At which biaxial strain in the (001) plane does the density of ZrSnPb2O6 (Pmm2) come to 8.21 g/cm³, within 0.01 g/cm³? This was answered with PBE calculations in VASP. Runs were possible only at -1, -0.5, 0, +0.5 and +1 %.

The search started at 0 %, which gave 8.18 g/cm³. The value so far was too low. Since stretching a crystal usually lowers its density, the next run used -0.5 %, which gave 8.22 g/cm³.

This was close enough to 8.21 g/cm³ to end the search. In total it took two runs. Interpolated between runs, the setting for exactly 8.21 g/cm³ was about -0.375 %.